The biaxial strain in the (100) plane is adjusted until the density of Sc3In2N5 (Immm) lies within 0.02 g/cm³ of 5.82 g/cm³. Each run uses PET-MAD-S 1.6 as implemented in UPET. The search is restricted to -1.5, 0, +1.5 and +3 %, since runs are possible at these settings alone.

The initial setting is 0 %. It gives 6.09 g/cm³.

It is known that stretching a crystal usually lowers its density. With the current value too high, this fixes the side on which the next setting lies. The run at +1.5 % gave 5.95 g/cm³.

A linear estimate puts the target at roughly +2.9 %. The nearest setting, +3 %, gives 5.82 g/cm³.

The result meets the target of 5.82 g/cm³ within the tolerance. No further run is needed, and the search ends after three runs.

For reference, the following table gathers the runs in their original order.

```json
[
  {"strain (%)": 0, "density (g/cm³)": 6.09},
  {"strain (%)": 1.5, "density (g/cm³)": 5.95},
  {"strain (%)": 3, "density (g/cm³)": 5.82}
]
```